The target is a mean nearest-neighbour distance of 2.9758 Å for Na6ZnSn2 (C2/m), with a tolerance of 0.0020 Å. The setting varied is the biaxial strain in the (010) plane. Each run uses PET-OMat-S in UPET 0.3.1. Calculations are available only at -2.4, -1.6, -0.8 and 0 %.

The search starts at 0 %. The result is 2.9989 Å. A result that is too high calls for a change of setting. The change is chosen because stretching a crystal usually moves its atoms apart. −0.8 % is taken next. It yields 2.9884 Å.

The last two runs define a straight line. It meets the target at about −1.76 %. The next run is at −1.6 %, the nearest available setting, and gives 2.9759 Å. The tolerance is met. The search took three runs in total.